### Search over pressure for a target lattice parameter a of ZnCdSe2 (P3m1)

For ZnCdSe2 (P3m1), the pressure is varied until the lattice parameter a is within 0.0070 Å of 4.0193 Å. All runs use r2SCAN in the unnamed plane-wave code. Runs exist for 0, 2, 4 and 6 GPa only. Other settings are not covered.

Run 1: 0 GPa, result 4.1528 Å. The current value is too high. Since pressure usually shortens the lattice parameters, the next setting is 2 GPa, which gives 4.1020 Å. The last two runs, joined by a straight line, give an estimate of 5.3 GPa. At 6 GPa, the nearest setting available, the result is 4.0169 Å. This value meets the target within the tolerance, and the search is finished after three runs.

All runs, in chronological order:

| pressure (GPa) | a (Å) |
|---|---|
| 0 | 4.1528 |
| 2 | 4.1020 |
| 6 | 4.0169 |